Which of 11 crystals that contain scandium has a bulk modulus of 129.2 GPa, within 3.0 GPa? We calculate the bulk modulus for one candidate at a time. Each run uses r2SCAN in GPAW. Earlier calculations give the volume per atom of every candidate. These values are listed below.

```
candidate     structure  volume per atom (Å³)
ScCu          CsCl type                  17.0
ScCo          CsCl type                  14.9
ScBi          rock salt                  27.2
ScPdSb     half-Heusler                  21.3
ScAg          CsCl type                  19.9
ScInN2           P4/mmm                  12.1
LaScAl4           F-43m                  20.4
ScTlSe2            R-3m                  26.1
ScAu          CsCl type                  19.4
Li3Sc        Cu3Au type                  21.7
ScNiBi     half-Heusler                  20.0
```

Among crystals that contain scandium, a larger volume per atom mostly goes with a lower bulk modulus. This is known from earlier results. It guides the choice of candidates. We begin with Li3Sc, which gives 22.7 GPa. This is too low. So we pick a crystal with a smaller volume per atom: ScInN2, with 12.1 Å³. It gives 193.9 GPa. A linear estimate from the last two results points to a volume per atom near 15.7 Å³. The closest remaining candidate is ScCo (14.9 Å³). The result is 128.9 GPa. The value agrees with 129.2 GPa within the tolerance. So this crystal is the one we wanted.